Dependence of the mean nearest-neighbour distance of Al3Sb2N (P3m1) on the biaxial strain in the (0001) plane

The aim here is to find the biaxial strain in the (0001) plane that gives Al3Sb2N (P3m1) a mean nearest-neighbour distance of 2.3008 Å within 0.0009 Å. All calculations were done with PBE in GPAW 26.7.0. Only -3.6, -2.4, -1.2 and 0 % can be used as settings.

At 0 %, the first calculation yields 2.3079 Å. I found the value to be too high. As stretching a crystal usually moves its atoms apart, the next setting to try was -2.4 %, and it gave 2.2943 Å. Drawing a straight line through the two most recent results puts the target at roughly -1.3 %. The nearest setting I can use is -1.2 %. It gives 2.3006 Å. The value is within the tolerance, so the search was complete after three runs.